The aim is to find the pressure at which the density of ZnO (wurtzite) reaches 5.78 g/cm³, to within 0.01 g/cm³. This is determined from calculations with PBEsol in VASP. Runs can be carried out at 0, 2, 4, 6 and 8 GPa, and nowhere in between.

The search begins at 0 GPa, which gives 5.70 g/cm³. At this stage the result is too low. It is known that pressure raises the density, so the search moved to 2 GPa, which gave 5.77 g/cm³. This meets the target within the tolerance, so the search is complete after two runs.